Target: a surface energy of 1.04 J/m², within 0.03 J/m², from a pool of 12 films that contain gallium. Each run covers one candidate, using PBEsol in VASP 6.6.1.

Known values of the mean nearest-neighbour distance, taken from earlier calculations, are given for all candidates in the table.

```json
[
  {"candidate": "Al2GaSb3(010)", "crystal structure": "Cm", "film": "19.6 Å", "mean nearest-neighbour distance (Å)": 2.6506},
  {"candidate": "AlGaAsP(010)", "crystal structure": "Pmc2_1", "film": "6.8 Å", "mean nearest-neighbour distance (Å)": 2.3729},
  {"candidate": "Ga2InSb3(11-20)", "crystal structure": "P3m1", "film": "6.6 Å", "mean nearest-neighbour distance (Å)": 2.6768},
  {"candidate": "Al3GaS6(010)", "crystal structure": "Cm", "film": "3.6 Å", "mean nearest-neighbour distance (Å)": 2.2102},
  {"candidate": "Al2GaAsP2(010)", "crystal structure": "Imm2", "film": "17.6 Å", "mean nearest-neighbour distance (Å)": 2.3678},
  {"candidate": "AlGaCu2O4(11-20)", "crystal structure": "P-3m1", "film": "4.4 Å", "mean nearest-neighbour distance (Å)": 1.8171},
  {"candidate": "Al3Ga2As5(11-20)", "crystal structure": "R3m", "film": "4.0 Å", "mean nearest-neighbour distance (Å)": 2.3982},
  {"candidate": "CsGaSe3(010)", "crystal structure": "P2_1/c", "film": "12.8 Å", "mean nearest-neighbour distance (Å)": 2.6290},
  {"candidate": "Sc2GaInN4(110)", "crystal structure": "P4/mmm", "film": "11.2 Å", "mean nearest-neighbour distance (Å)": 2.1497},
  {"candidate": "AlGa4N5(100)", "crystal structure": "I-4", "film": "7.1 Å", "mean nearest-neighbour distance (Å)": 1.8667},
  {"candidate": "AlGaInSb3(11-20)", "crystal structure": "P3m1", "film": "6.7 Å", "mean nearest-neighbour distance (Å)": 2.6843},
  {"candidate": "Al2Ga3Sb2As3(11-20)", "crystal structure": "R3m", "film": "4.1 Å", "mean nearest-neighbour distance (Å)": 2.4512}
]
```

For films that contain gallium, earlier results mostly pair a larger mean nearest-neighbour distance with a lower surface energy. Candidates are picked with this in mind.

We start with AlGaInSb3(11-20), which gives 0.53 J/m².

Since the result falls short, the next pick has a smaller mean nearest-neighbour distance: Al2Ga3Sb2As3(11-20) at 2.4512 Å, yielding 0.51 J/m².

The rule of thumb fails for Al2Ga3Sb2As3(11-20), whose result moved away from the target. Mean nearest-neighbour distance is not everything, so we keep going. Since the result falls short, the next pick has a smaller mean nearest-neighbour distance: Al2GaAsP2(010) at 2.3678 Å, yielding 1.02 J/m².

The search is therefore over: this crystal meets 1.04 J/m².